Which of 10 crystals of three elements has a density of 4.873 g/cm³, within 0.300 g/cm³? Candidates are calculated one at a time, using PBEsol in GPAW 26.7.0. For every candidate, the mean atomic mass is already known:

| candidate | mean atomic mass (u) |
|---|---|
| CdSnO3 (R-3) | 56 |
| CsNiF3 (cubic perovskite) | 50 |
| Mg3Te2Se (I-4m2) | 68 |
| TiWN2 (P-6m2) | 65 |
| Ir3TeSe5 (Cm) | 122 |
| In4AgAu3 (R3) | 145 |
| ZrHfS4 (I-4m2) | 66 |
| HfTeH2 (P4/mmm) | 77 |
| HgGeH6 (Fm-3m) | 35 |
| AgAuCl2 (R-3m) | 94 |

Among crystals of three elements, a higher mean atomic mass mostly goes with a higher density. Earlier results show this. The choice of candidate follows it.

The first candidate is CsNiF3. Its density comes out at 5.799 g/cm³.

That is too high. The next candidate has a lower mean atomic mass: HgGeH6, at 35 u. It gives 4.842 g/cm³.

This crystal meets the target of 4.873 g/cm³. The search stops.